# Screening crystals that contain cadmium for a given maximum zone-centre phonon frequency without LO shift

We have 10 crystals that contain cadmium and want one with a maximum zone-centre phonon frequency without LO shift of 339.2 cm⁻¹, give or take 10.0 cm⁻¹. The maximum zone-centre phonon frequency without LO shift is calculated with PBEsol, using VASP, for one crystal at a time.

Before starting, it helps to look at what is already known. The bulk modulus of each candidate has been calculated before and is given below.

```
candidate           bulk modulus (GPa)
CaMg2CdO4 (Cm)                  100.74
CdCuAgSiSe4 (I-4)                63.95
Zn3CdO4 (Amm2)                  118.78
Cd3HgTe3S (Pmm2)                 44.72
CdPbO3 (R-3)                    124.59
ZnCd3TeSe3 (P3m1)                51.60
CdAg2SnTe4 (I-42m)               44.66
Cd6TeSe3S2 (P31m)                53.04
LiCdPtSn (F-43m)                 99.98
Cd3TeSe2 (P-3m1)                 65.84
```

We can use what is known about crystals that contain cadmium. In earlier results, those with a higher bulk modulus mostly had a higher maximum zone-centre phonon frequency without LO shift, and we choose the next candidate accordingly.

For Zn3CdO4, our first candidate, the calculation gives 572.4 cm⁻¹. Since we are above the target, we move to a lower bulk modulus. The candidate is Cd3TeSe2 (65.84 GPa), and it gives 155.6 cm⁻¹. The result is below the target, so the next candidate should have a higher bulk modulus. We take CaMg2CdO4, whose bulk modulus is 100.74 GPa, and get 548.2 cm⁻¹. That is too high, so we turn to a crystal with a lower bulk modulus: LiCdPtSn, with 99.98 GPa. It gives 300.9 cm⁻¹. After four runs, the search ends without a match. The results so far, together with the rule that guided the search, place the wanted crystal at a bulk modulus between 99.98 GPa and 100.74 GPa, but none of the untried candidates falls in that range. The closest result was that of LiCdPtSn, at 300.9 cm⁻¹.